## A wanted bulk modulus among crystals of space group P-31m

The question is which of 9 crystals of space group P-31m comes within 0.3 GPa of a bulk modulus of 35.0 GPa. Calculations with rVV10 in the unnamed code check one candidate at a time.

From earlier calculations, the candidates have the following formation energies:

<table>
<tr><th>candidate</th><th>formation energy (eV/atom)</th></tr>
<tr><td>ScSiS3</td><td>-1.346</td></tr>
<tr><td>GeBiTe3</td><td>-0.144</td></tr>
<tr><td>AlSnTe3</td><td>-0.189</td></tr>
<tr><td>AlGeTe3</td><td>-0.206</td></tr>
<tr><td>GaGeTe3</td><td>-0.092</td></tr>
<tr><td>ScSiSe3</td><td>-1.019</td></tr>
<tr><td>HfTi2Se6</td><td>-1.135</td></tr>
<tr><td>ScSiTe3</td><td>-0.643</td></tr>
<tr><td>InGeTe3</td><td>-0.160</td></tr>
</table>

The choice follows a trend seen in earlier results for crystals of space group P-31m. Those with a higher formation energy mostly have a lower bulk modulus.

We start with ScSiTe3. Its bulk modulus comes out as 28.0 GPa. That is too low, so the next candidate has a lower formation energy: ScSiS3, at -1.346 eV/atom. It gives 35.2 GPa. This crystal meets the target of 35.0 GPa. The search ends after two runs.